**Selection from point defects in crystals that contain nitrogen by defect formation energy**

The defect formation energy was to come to 4.92 eV, within 0.20 eV, for one of 12 point defects in crystals that contain nitrogen. The candidates were calculated singly with r2SCAN in the unnamed code.

For each candidate the outward shift of the neighbours was known from earlier calculations, as listed in the following table.

```
candidate   crystal structure                                               defect  mean outward shift of neighbours (Å)
NbN                   WC type                          N vacancy, cell of 53 atoms                                 0.017
Nb2V2CN3                 Imm2   N vacancy (next to 3 Nb and 3 V), cell of 31 atoms                                 0.034
Ti2InN               P6_3/mmc                          N vacancy, cell of 31 atoms                                 0.040
SiGe4SnN8                 I-4  N vacancy (next to 2 Ge and 1 Si), cell of 27 atoms                                -0.008
Sc4InN3              P6_3/mmc            N vacancy (site 2 of 2), cell of 47 atoms                                 0.087
Sc2GaIn2N5                 Cm    In-on-Sc antisite (site 1 of 2), cell of 30 atoms                                 0.033
Si2Ge3SnN8                 Pm            N vacancy (site 4 of 8), cell of 27 atoms                                -0.090
HfMoCN                   P3m1                    N-on-C antisite, cell of 36 atoms                                 0.002
NbMoN2                  P-6m2                          N vacancy, cell of 47 atoms                                -0.058
ScAlN2                   C2/m  N vacancy (next to 2 Al and 4 Sc), cell of 23 atoms                                 0.036
GaAlN2                    R3m                  Ga-on-Al antisite, cell of 28 atoms                                 0.051
Zr3InN2              P6_3/mmc                  Zr-on-In antisite, cell of 36 atoms                                 0.004
```

Earlier results for point defects in crystals that contain nitrogen showed that those with a larger outward shift of the neighbours mostly had a higher defect formation energy. This guided the choice of candidates. First, the N vacancy in ScAlN2 was calculated: 4.26 eV. The value was below the target. A larger outward shift of the neighbours was needed, and the Ga-on-Al antisite in GaAlN2, at 0.051 Å, gave 1.91 eV. Against the rule of thumb, the Ga-on-Al antisite in GaAlN2 took the result further from the target. The outward shift of the neighbours was clearly not the only factor, and the search continued. Being too low, the result pointed to a larger outward shift of the neighbours. The N vacancy in Sc4InN3 (0.087 Å) was calculated next and gave 4.90 eV. That result was within the tolerance, and the search among the crystals ended with this one.